It was to be determined at which biaxial strain in the (001) plane the mean nearest-neighbour distance of Cu (fcc) comes to 2.500 Å within 0.003 Å. Calculations were performed with the unnamed plane-wave code at the PBEsol level. Only the settings -2.25, -1.5, -0.75 and 0 % can be used for the runs.

Initially, 0 % was used, and 2.519 Å was obtained. So far the result is too high. It is known that stretching a crystal usually moves its atoms apart. Accordingly, -1.5 % is chosen as the next setting, and 2.481 Å is obtained. Drawing a straight line through the last two points yields about -0.75 % for the target. The next run was therefore performed at -0.75 %, giving 2.500 Å. The target of 2.500 Å is thus met within the tolerance, and the search is ended after three runs.